The question addressed here is which strain along [001] under uniaxial stress gives Zr3HfO8 (P-4m2) a volume per atom of 11.39 Å³, with a tolerance of 0.01 Å³. The answer is obtained from PBE calculations in VASP. Runs can be carried out at -2.4, -1.6, -0.8 and 0 % only.

The search begins at 0 %, where the result is 11.47 Å³. With the value too high, the relation that stretching a crystal usually gives it more volume determines the side on which to continue. The run at -1.6 % returns 11.32 Å³. From the last two points, a linear estimate puts the target at roughly -0.85 %. Using -0.8 %, the nearest available setting, the calculation gives 11.39 Å³. This result is within the tolerance, and the search ends after three runs.

For reference, all runs described above are summarised below in chronological order.

```
strain (%)  volume per atom (Å³)
0                          11.47
-1.6                       11.32
-0.8                       11.39
```